At which strain along the line at right angles to a shortest lattice vector under uniaxial stress does the band gap of GaInSe2 (single layer) reach 1.348 eV, within 0.010 eV? This section answers the question with LDA calculations in Quantum ESPRESSO. Note the two steps: the structures were relaxed with PBE, and the properties were calculated afterwards with a different method. You may choose only among -1.6, -0.8, 0, +0.8 and +1.6 %, since no other settings can be run.

As a starting point, we take 0 %. The result is 1.255 eV. That is too low. To find out which way to move, a second run at +1.6 % is needed. It gives 1.141 eV.

From the last two runs, a linear estimate gives about −1.31 %. The run at −1.6 %, the nearest setting available, yields 1.354 eV. This meets the tolerance, and the search finishes.